CaF2 (fluorite): finding the pressure that gives a chosen volume per atom

We seek the pressure at which the volume per atom of CaF2 (fluorite) comes to 13.70 Å³, within 0.06 Å³. Each run is a calculation with PET-OMat-S in UPET. The available runs are limited to 0, 2, 4 and 8 GPa.

The search starts at 0 GPa, where the value is 13.99 Å³.

At this stage the value is too high. Because pressure lowers the volume per atom, the search moves to 4 GPa. The result is 13.36 Å³.

The last two runs define a straight line. It meets the target at roughly 1.8 GPa, so the next run is at 2 GPa. The value is 13.66 Å³.

This value is close enough to the target of 13.70 Å³. No further run is needed.

The following table gathers the runs just described. Their order is the order of execution.

```
pressure (GPa)  volume per atom (Å³)
0                              13.99
4                              13.36
2                              13.66
```